Searching crystals of four elements for a target formation energy

Which of 15 crystals of four elements has a formation energy of −0.4146 eV/atom, within 0.0800 eV/atom? The formation energy is calculated for one candidate at a time with PBE in VASP 6.6.1.

The following table gives the volume per atom of the candidates, as obtained in earlier calculations.

```
candidate     structure  volume per atom (Å³)
LaGa3B4O12          R32                 10.27
Na2HfCoO4          C2/m                 11.71
KLi4Ag3S4         P-43m                 19.78
Na8NbGaO8          C2/m                 15.65
LaMnPtGe2        P4/nmm                 19.45
MgPt3N3F3            Pm                 13.95
Fe3GeS4O          P-6m2                 17.04
Ni2Ru2Si3Ge          Pm                 13.30
HfTiTa2Si4         Pmm2                 16.27
AlIn2SbAs2        I-4m2                 29.47
RbPH2O4          P2_1/m                 14.01
GaIn4As3P2          R3m                 27.16
NaLi4Tl3S4        P-43m                 25.17
LuYIn2O6          I-42m                 13.46
Si2GeSn3Se12         P1                 30.52
```

Among crystals of four elements, a larger volume per atom has mostly gone with a higher formation energy in earlier results. This trend guides the choice of candidates. The search begins with Fe3GeS4O, which gives −0.2194 eV/atom. The result is above the target. The search therefore moves to a crystal with a smaller volume per atom, Na8NbGaO8 (15.65 Å³), which gives −1.5687 eV/atom. By a straight line through the two latest results, the target lies near a volume per atom of 16.84 Å³. So next is HfTiTa2Si4, at 16.27 Å³: −0.3430 eV/atom. That meets the target of −0.4146 eV/atom within the tolerance, and the search stops after three runs.